The aim was to find the biaxial strain in the (11-20) plane at which the band gap of TiO2 (P3_221) reached 3.36 eV within 0.01 eV. This was determined from PBEsol calculations in CP2K. The grid of settings comprised -2.4, -1.2, 0, +1.2 and +2.4 % only.

A first calculation was made at 0 % and gave 3.41 eV. The result exceeded the target. With only one point available, the direction of change was unknown, and a further run at -1.2 % gave 3.50 eV. A straight line through the last two runs reached the target at about +0.7 %. The nearest available setting was +1.2 %, which gave 3.37 eV. The value was within the tolerance, and the search was complete after three runs.

All runs described above are listed in the table below in the order in which they were performed.

| strain (%) | band gap (eV) |
|---|---|
| 0 | 3.41 |
| -1.2 | 3.50 |
| 1.2 | 3.37 |